We want to find the biaxial strain in the (001) plane at which SiC (rock salt) has a density of 3.95 g/cm³, within 0.01 g/cm³. To find it, we use calculations with PBE, carried out in Quantum ESPRESSO. Calculations are available only at the following settings: 0, +1, +2 and +3 %.

Our starting point is +2 %, which gives 3.90 g/cm³.

The value so far is too low. Since stretching a crystal usually lowers its density, the next setting should lie on the side this indicates, so we try +1 %. It gives 3.95 g/cm³. That is close enough to 3.95 g/cm³, and the search stops after two runs.